## Finding the pressure that gives K2MgCrF6 (I4/mmm) a wanted lattice parameter c

At what pressure does K2MgCrF6 (I4/mmm) have a lattice parameter c of 8.48 Å, to within 0.03 Å? I find out with calculations in the chgnet package, using CHGNet 0.3.0. I can only run calculations at the following settings: 0, 2.5, 5 and 10 GPa.

I start at 0 GPa and obtain 8.66 Å. So far the result is too high. It is known that pressure usually shortens the lattice parameters. This points me to 2.5 GPa, and that run gives 8.46 Å. With this value inside the tolerance, the search is complete after two runs. If I interpolate between the runs, exactly 8.48 Å falls at roughly 2.25 GPa.